**A screen of crystals that contain indium for a chosen density**

To find which of 11 crystals that contain indium reaches a density of 6.326 g/cm³ within 0.200 g/cm³, the candidates are calculated in turn with r2SCAN in VASP 6.6.1.

The candidates are listed below together with their mean atomic mass, which does not need to be calculated.

\begin{tabular}{lrr}
\hline
candidate & structure & mean atomic mass (u) \\
\hline
Al2Ga3InAs3N3 & P31m & 53.73 \\
InAgS2 & P3m1 & 71.70 \\
Ga2InSbP2 & Imm2 & 73.00 \\
LuInN2 & I4\_1/amd & 79.45 \\
In2AsN & P-4m2 & 79.64 \\
RbKInAgCl6 & F-43m & 56.00 \\
AlIn2SbN2 & I-4m2 & 67.73 \\
InAg & Pm & 111.34 \\
AlInP2 & P4/mmm & 50.94 \\
Ga3InSb2P2 & R3m & 78.68 \\
Zn4AlInO7 & P6\_3/mmc & 39.64 \\
\hline
\end{tabular}

Among crystals that contain indium, a higher mean atomic mass has mostly gone with a higher density in earlier results. This trend guides the choice of candidates.

For the first candidate, Zn4AlInO7, the calculation gives 5.699 g/cm³.

Since the value is too low, a candidate with a higher mean atomic mass is chosen next. This is AlInP2, whose mean atomic mass is 50.94 u, and its result is 4.551 g/cm³.

The value for AlInP2 went in the wrong direction, despite what the mean atomic mass suggested. The mean atomic mass alone does not fix the result, so the search carries on. Because the value is too low, the search turns to AlIn2SbN2, which has a higher mean atomic mass (67.73 u). The calculation gives 6.111 g/cm³.

From the last two points, a straight line predicts a mean atomic mass of roughly 70.04 u. The nearest remaining crystal is InAgS2, with 71.70 u. It yields 4.792 g/cm³.

The result for InAgS2 moved away from the target, against the rule of thumb, so the mean atomic mass is not all that decides the outcome. The search continues. To bring the value up, the next candidate should have a higher mean atomic mass. The choice is In2AsN, at 79.64 u, which gives 6.194 g/cm³.

With this result inside the tolerance, the crystal is identified, and the workflow stops after five runs.